### A crystal with the wanted Drude plasma energy among crystals with the fluorite structure

The target was a Drude plasma energy of 6.35 eV, within 0.20 eV. The candidates were 15 crystals with the fluorite structure. I calculated one at a time, with PBEsol in the unnamed code. Earlier calculations give the Fermi velocity for each candidate:

```
candidate  mean Fermi velocity (×10⁵ m/s)
CoSi2                               7.552
IrSn2                               7.433
CaSi2                               6.140
LuN2                                3.565
ScH2                                5.666
LiGa2                              12.017
AuSn2                               9.644
ZnIn2                              13.390
LaN2                                3.146
NiSi2                               6.640
LuBr2                               3.641
LuH2                                7.207
MoH2                                5.848
TiH2                                1.952
VH2                                 3.555
```

I chose by Fermi velocity. In earlier results for crystals with the fluorite structure, crystals with a higher Fermi velocity mostly have a higher Drude plasma energy.

The first candidate was ScH2. Its Drude plasma energy came out at 4.79 eV. The result was below the target. So I went to a higher Fermi velocity and chose AuSn2 (9.644 ×10⁵ m/s). That gave 7.75 eV. A straight line through the last two results puts the target at a Fermi velocity of about 7.763 ×10⁵ m/s. Of those left, CoSi2 comes nearest, at 7.552 ×10⁵ m/s. It gave 6.47 eV. This one fits, so I stopped here.